Calculations with PBEsol in VASP 6.6.1 were used to locate the pressure at which the lattice parameter c of Ge (P6_3/mmc) came to 6.43 Å, within 0.01 Å. Only the settings 0, 1.5, 3 and 6 GPa were available for the calculations.

We started at 0 GPa and obtained 6.59 Å. It is known that pressure usually shortens the lattice parameters. As the current value was too high, 1.5 GPa was tried next and yielded 6.53 Å. A straight line through the last two runs reached the target at about 4.0 GPa. The nearest available setting, 3 GPa, gave 6.50 Å. A linear estimate based on the last two runs gave about 6.5 GPa, and the next calculation was made at the nearest setting, 6 GPa. It gave 6.43 Å. This value fell within the tolerance, so the search was concluded after four runs.

All runs described above are listed below in the order in which they were carried out.

| pressure (GPa) | c (Å) |
|---|---|
| 0 | 6.59 |
| 1.5 | 6.53 |
| 3 | 6.50 |
| 6 | 6.43 |